**Picking a crystal by its ionisation energy: a look at films that contain hydrogen**

We are looking for a crystal with an ionisation energy of 4.24 eV, within 0.20 eV, among 13 films that contain hydrogen. The ionisation energy of each candidate is calculated with HSE06@PBE in GPAW, one by one. The structures themselves were not relaxed in these calculations. That step had been done earlier with PBEsol. Previous calculations provide a starting point: the band gap of each candidate, shown here.

| candidate | crystal structure | film | band gap (eV) |
|---|---|---|---|
| Na2AgH3S3(100) | – | 11 Å, Ag at the surface | 2.9 |
| Mg3H2Cl2F2(100) | – | 7 Å, F at the surface | 6.0 |
| Mg3H2Br2Cl2(100) | – | 7 Å, Br at the surface | 5.4 |
| YHSe(11-20) | P-6m2 | 7.6 Å | 2.5 |
| AlHO2(010) | Pnma | 5.7 Å | 6.2 |
| Sr2MgH6(10-10) | – | 9 Å, H at the surface | 2.4 |
| Rb2CaH4(001) | I4/mmm | 7.3 Å | 4.0 |
| NaHO(010) | P2_1/m | 6.7 Å | 4.3 |
| Li3Al3H2F10(110) | – | 9 Å, H at the surface | 7.1 |
| Si3GeH(010) | – | 13 Å, H-capped, H at the surface | 1.1 |
| Li2HCl(11-20) | R-3m | 15.0 Å | 4.7 |
| BaCaH2Cl2(100) | – | 9 Å, Ca at the surface | 5.1 |
| Ca2HN(10-10) | P-3m1 | 6.0 Å | 3.0 |

Past results for films that contain hydrogen point the way, since a larger band gap in these crystals has mostly come with a higher ionisation energy.

Our first calculation, for Sr2MgH6(10-10), gives 3.47 eV.

That falls short of the target, which points to a larger band gap. The choice is Ca2HN(10-10), with a band gap of 3.0 eV, and it comes out at 4.25 eV.

With this result, the search is over: this is the crystal we wanted, found after two runs.